### Control of band gap in Na2LiAg2F5 (Imm2) by pressure

The aim is to find the pressure that brings the band gap of Na2LiAg2F5 (Imm2) to 0.807 eV with a tolerance of 0.006 eV. Calculations are carried out at the TPSS level in VASP 6.6.1. The crystal structures had previously been relaxed with PBE. The settings considered here are limited to 0, 3, 6, 9 and 12 GPa.

At 6 GPa, the first run returns 0.832 eV. With the result too high and only one point available, the trend cannot be inferred, so we also calculate at 3 GPa, obtaining 0.868 eV. The last two runs, joined by a straight line, indicate a setting of about 8.1 GPa. The nearest available choice is 9 GPa, returning 0.805 eV. The result agrees with 0.807 eV to within the tolerance, so the search ends here, after three runs in total.